# Finding the biaxial strain in the (0001) plane that gives TaNbC2 (R-3m) a target Fermi velocity

For TaNbC2 (R-3m), I want the biaxial strain in the (0001) plane that puts the Fermi velocity at 7.69 ×10⁵ m/s, within 0.01 ×10⁵ m/s. The runs use LDA in VASP. My calculations cover -1.5, -1, -0.5 and 0 % and nothing else.

At 0 %, the first result is 7.64 ×10⁵ m/s.

The first run uses the setting at one end of the range and gives a value that is too low. Only settings on one side remain, so -1 % comes next. It gives 7.75 ×10⁵ m/s.

From a straight line through the last two points, the target should lie at about -0.45 %. The closest setting I can use is -0.5 %, and it gives 7.69 ×10⁵ m/s.

This result is within the tolerance, which ends the search after three runs.

All runs mentioned so far are summarized below, in the order they were done.

| strain (%) | mean Fermi velocity (×10⁵ m/s) |
|---|---|
| 0 | 7.64 |
| -1 | 7.75 |
| -0.5 | 7.69 |